# Finding the strain along [1-100] under uniaxial stress that gives PtSnSe2S2 (P3m1) a target volume per atom

At what strain along [1-100] under uniaxial stress does the volume per atom of PtSnSe2S2 (P3m1) come to 22.00 Å³, within 0.01 Å³? To find out, we ran PBE+D3(BJ) calculations in VASP 6.6.1 at several settings. The settings open to us are -1.2, 0, +1.2 and +2.4 %, and no runs are possible in between.

At 0 %, the first calculation yields 21.91 Å³.

Our current value is too low. Physics points the way here: stretching a crystal usually gives it more volume. Following that, we moved to +1.2 % and obtained 21.98 Å³.

Since the last run approached the target without reaching it, we move on to +2.4 % and obtain 22.04 Å³.

No available setting gives a result within the tolerance. The target, 22.00 Å³, falls between what +1.2 % and +2.4 % produce, and these two are neighbours in the range. Of them, +1.2 % comes closest at 21.98 Å³. Interpolating linearly between the two results puts the target at roughly +1.6 %.